# Selection of crystals of space group Pm-3m by maximum zone-centre phonon frequency without LO shift

The question was which of 11 crystals of space group Pm-3m had a maximum zone-centre phonon frequency without LO shift of 625 cm⁻¹, within 20 cm⁻¹. It was answered by PBE calculations in VASP, one candidate after another.

Earlier calculations had already given the volume per atom for every candidate, as shown in the following table.

```
candidate,volume per atom (Å³)
ScSi4Sn3,22.312
Na3IO,21.282
Sc3CdC,19.076
Li4Br3Cl,19.980
Pb4SeS3,27.933
MgZn3Se4,19.763
Ga4N,16.710
Nb4CN3,10.903
Ti3AlN,14.066
K4I3Cl,43.505
LiNi3C,10.605
```

Earlier results for crystals of space group Pm-3m showed that those with a larger volume per atom mostly had a lower maximum zone-centre phonon frequency without LO shift. This guided the choice of candidates.

The first candidate was K4I3Cl, with a maximum zone-centre phonon frequency without LO shift of 114 cm⁻¹.

The result was below the target, and the next candidate was chosen with a smaller volume per atom. This was Sc3CdC (19.076 Å³), which gave 373 cm⁻¹.

To raise the value, a smaller volume per atom was needed. LiNi3C, with a volume per atom of 10.605 Å³, came next and gave 611 cm⁻¹.

This crystal met the target of 625 cm⁻¹ and was therefore the one sought.